### Worked solution: matching the Fermi velocity of Ti (P6/mmm) by choice of strain along [1-100] under uniaxial stress

I want the strain along [1-100] under uniaxial stress at which Ti (P6/mmm) has a Fermi velocity of 2.357 ×10⁵ m/s, to within 0.004 ×10⁵ m/s. To find it, I run PBE calculations in CP2K 2026.2. Before these calculations, I relaxed the crystal structures with PBEsol. The settings available to me are -1, -0.5, 0, +0.5 and +1 %, and nothing in between.

The first run, at 0 %, gives 2.333 ×10⁵ m/s. The value is below the target. To learn which direction raises it, I run a second point at +0.5 % and get 2.300 ×10⁵ m/s.

From the last two points, a straight line gives roughly −0.36 %. The closest setting I can use is −0.5 %, and it gives 2.347 ×10⁵ m/s. The direction was right, the step too small, so I try −1 % further on, which gives 2.357 ×10⁵ m/s. This is within the tolerance, so the search ends here after four runs.